In this exercise we search among 14 crystals of space group Cmmm for one whose mean nearest-neighbour distance is 2.2286 Å within 0.0100 Å. Each candidate is calculated in turn with PBEsol+U in SIESTA.

We begin with the mean atomic mass, already known for each candidate and collected in the table.

```
candidate	mean atomic mass (u)
SnSiO4	35
ZrTi2Pb3O9	64
GeSnO4	43
TiGeO4	31
TiSiO4	23
Ba2SrHf3O9	69
Ti2SnPb3O9	65
Ba2SrTi3O9	43
SiGeO4	27
HfTi2Pb3O9	69
Ba3Ti2SnO9	51
NaCoF4	26
Ba2SrHf2TiO9	61
HfSiO4	45
```

To guide the choice, we use what earlier results for crystals of space group Cmmm show, namely that a higher mean atomic mass usually comes with a larger mean nearest-neighbour distance.

For NaCoF4, our first candidate, the result is 1.9564 Å. Since the result is too low, we choose Ba2SrHf2TiO9, whose mean atomic mass of 61 u is higher. The calculation gives 2.1733 Å. We are below the target and therefore move to a higher mean atomic mass. For Ba2SrHf3O9, at 69 u, we find 2.2329 Å. With this result the search ends, since the crystal matches the target of 2.2286 Å.